For ZrTiO4 (I-4m2), the biaxial strain in the (001) plane that gives a minimum direct gap of 4.049 eV, within 0.010 eV, is sought here with HSE06 in the unnamed code. The crystal structures had been relaxed with LDA before these calculations. The accessible settings are limited to -1, 0, +1 and +2 %, and no intermediate values can be run.

A first run at 0 % yields 4.158 eV.

To find the direction, a second run is made at -1 %, because the first value is too high. The result is 4.238 eV.

Using a straight line through the last two runs, the estimate is about +1.4 %. The nearest setting, +1 %, yields 4.095 eV.

Drawing a straight line through the last two results points to about +1.6 %. At +2 %, the nearest setting available, the result is 4.046 eV.

This meets the target of 4.049 eV within the tolerance, and no further runs are needed after four runs.